The aim was to identify the share of Co replaced by Cu at which TaNbCo6 (P4/mmm) has a lattice parameter a of 3.71 Å, within 0.01 Å. To this end, PBE calculations were carried out with VASP 6.6.1. The search is limited to the values 0, 4.17, 8.33 and 16.67 %, at which calculations can be performed.

A value of 3.67 Å resulted from the initial run at 8.33 %. The first result is below the target, so a second point at 16.67 % was calculated to find the direction of change. A value of 3.71 Å was obtained. This result agrees with the target within the tolerance, so that no further runs were required.